Adjusting strain along [001] under uniaxial stress to reach a target transverse strain for CaWO4 (I4_1/a)

To identify the strain along [001] under uniaxial stress giving a transverse strain of -0.6 % (tolerance 0.1 %) for CaWO4 (I4_1/a), we performed PBEsol calculations in Quantum ESPRESSO at several settings. Runs are available at -3, -1.5, +1.5 and +3 % and at no other settings.

The initial setting of -1.5 % results in 0.3 %. Because a crystal that is stretched in one direction usually shrinks across it, a result that is too high points towards +1.5 %. The calculation at that setting gives -0.3 %. The last two values, joined by a straight line, point to about +3.0 %. Since +3 % is the closest available setting, it was used next and gives -0.6 %. As this falls within the tolerance, the search stops, having taken three runs in total.